Searching crystals of space group C2/m for a chosen transverse speed of sound

We have 10 crystals of space group C2/m and want one with a transverse speed of sound of 2.933 km/s, give or take 0.040 km/s. Each candidate gets its own PET-OMat-S calculation in UPET 0.3.1. Earlier calculations already give the volume per atom of each candidate, listed below.

```
candidate,volume per atom (Å³)
ZrHfCo4Si4,13.46
NiIr7,14.15
Li2VGaO4,9.36
Co2NiPt,12.23
Sr2MnTeO6,13.53
Zr4Hf3N7,11.93
CrWB8,8.06
Zr3Hf2N5,11.95
Fe2Ni2Mo,12.04
Al5Ni2,13.99
```

Earlier results for crystals of space group C2/m show that those with a larger volume per atom mostly have a lower transverse speed of sound. This trend guides the choice of candidates.

1. The search starts with CrWB8. Its transverse speed of sound is 5.722 km/s.
2. Since the value lies above the target, we choose NiIr7 for its larger volume per atom, 14.15 Å³. Its result is 2.960 km/s.

With that, the search finds its crystal and ends.